Calculations with MACE-MPA-0 in MACE 0.3.16 are used to find, among 10 crystals of three elements, a crystal whose elastic constant C11 equals 117 GPa to within 10 GPa. Only one candidate is calculated at a time.

The candidates are listed below together with their mean nearest-neighbour distance, taken from earlier calculations.

| candidate | structure | mean nearest-neighbour distance (Å) |
|---|---|---|
| TiMnFe4 | P-6m2 | 2.452 |
| MgFeCo2 | P4/mmm | 2.500 |
| ZrCoP | half-Heusler | 2.464 |
| Sn4Te3S5 | R3m | 2.701 |
| TiTaO4 | I-4m2 | 2.008 |
| Nb4VN5 | I4/mmm | 2.139 |
| LuAuO2 | P6_3/mmc | 2.085 |
| ZrCrN2 | R-3m | 2.146 |
| BaAl2P2 | P6_3/mmc | 2.612 |
| ZnPb3Te4 | R-3m | 3.151 |

Earlier results for crystals of three elements show that those with a larger mean nearest-neighbour distance mostly have a lower elastic constant C11. This was used to guide the choice of candidates. For ZrCoP, the first candidate, the elastic constant C11 is calculated to be 283 GPa. Since the value is too high, the search moves to a larger mean nearest-neighbour distance. For ZnPb3Te4, with 3.151 Å, 36 GPa is obtained. A crystal with a smaller mean nearest-neighbour distance is required because the result lies below the target. Sn4Te3S5, with a mean nearest-neighbour distance of 2.701 Å, is calculated next and gives 53 GPa. With the result below the target, MgFeCo2 is selected next for its smaller mean nearest-neighbour distance of 2.500 Å. This yields 201 GPa. Based on a straight line through the last two values, the target lies at a mean nearest-neighbour distance of approximately 2.614 Å. The closest candidate not yet calculated is BaAl2P2, at 2.612 Å, and its result is 113 GPa. This is within the tolerance of the target, 117 GPa, and this crystal is therefore identified as the one sought. The search ended after five runs.